We looked for the pressure that brings the lattice parameter c of Co3NiSi4 (R3) to 7.5833 Å (tolerance 0.0030 Å), calculating with LDA in CP2K. The settings open to us are limited to 0, 1.5, 3 and 6 GPa.

At 3 GPa the result is 7.5529 Å. The current value is too low. As pressure usually shortens the lattice parameters, 0 GPa is the sensible next step, and it gives 7.5836 Å. That falls within the tolerance, which ends the search after two runs. An interpolation puts exactly 7.5833 Å at about 0.03 GPa.